Elastic constant C11 of crystals of space group P4/mmm that contain rhodium: search for a target value

Calculations with PET-OMAD-S in UPET determine the elastic constant C11 of 8 crystals of space group P4/mmm that contain rhodium, one at a time, until one comes to 352.99 GPa, within 8.00 GPa. Below is the mean nearest-neighbour distance of each candidate, taken from earlier calculations.

```
candidate  mean nearest-neighbour distance (Å)
NbAlRh2                                  2.613
AlCuRh2                                  2.549
Al2NiRh                                  2.535
TaRh2Ir                                  2.726
AlRh2W                                   2.606
Al2RhIr                                  2.581
TaNbRh6                                  2.716
Al2PtRh                                  2.604
```

The choice among crystals of space group P4/mmm that contain rhodium is guided by earlier results. Within crystals of space group P4/mmm that contain rhodium, a larger mean nearest-neighbour distance mostly comes with a higher elastic constant C11.

A first calculation for TaNbRh6 yields 481.12 GPa. With the value too high, the next candidate is Al2PtRh, with a smaller mean nearest-neighbour distance (2.604 Å). It yields 185.62 GPa. With the value too low, the next candidate is NbAlRh2, with a larger mean nearest-neighbour distance (2.613 Å). It yields 338.13 GPa. The results so far and the rule guiding the search place the wanted crystal at a mean nearest-neighbour distance between 2.613 Å and 2.716 Å. No untried candidate falls in this range. The closest result was that of NbAlRh2, at 338.13 GPa.